**Screening crystals that contain cadmium by mean nearest-neighbour distance**

Among 8 crystals that contain cadmium, we look for one with a mean nearest-neighbour distance of 2.64 Å within 0.03 Å. rev-vdW-DF2 calculations in CP2K handle one candidate after the other. Below, we list the mean atomic mass that is already known for each candidate.

```
candidate,structure,mean atomic mass (u)
Cd4SnTe4Se,R3m,115.77
Cd2TeSe,P4/mmm,107.85
CdSnO2,P4mm,65.78
Cd2Hg2SeS3,P3m1,100.14
CdF2,fluorite,50.14
Cd3Se2S,Immm,87.87
Cd2SO,P3m1,68.22
YCd3,Fm-3m,106.53
```

This trend holds for crystals that contain cadmium in earlier results: as the mean atomic mass gets higher, the mean nearest-neighbour distance mostly gets larger. It guides which candidate comes next. Cd4SnTe4Se comes first and gives a mean nearest-neighbour distance of 3.03 Å. The result exceeds the target. We pick Cd3Se2S, with a lower mean atomic mass of 87.87 u, and obtain 2.79 Å. From a straight line through the last two points, the target lies at a mean atomic mass near 70.43 u. The nearest remaining crystal, Cd2SO at 68.22 u, returns 2.31 Å. The results so far and the search rule suggest that the wanted crystal should have a mean atomic mass between 68.22 u and 87.87 u. No untried candidate falls in this range, so the search stops here. Across three runs, the closest value is 2.79 Å, for Cd3Se2S.